Sought is the biaxial strain in the (0001) plane at which NbP (WC type) has a strain normal to the plane of −1.057 % (within 0.100 %). Calculations with PBE in CP2K are used for this. Runs can be performed at the following settings only: -1.5, -0.75, +0.75 and +1.5 %.

A first run at +0.75 % gives −0.544 %. Because a crystal that is stretched in a plane usually gets thinner across it, a value that is too high indicates on which side the next setting should lie. The setting +1.5 % was taken and yielded −1.079 %. With this, the target of −1.057 % is met within the tolerance, and the search is ended. Interpolation between the runs places exactly −1.057 % at about +1.469 %.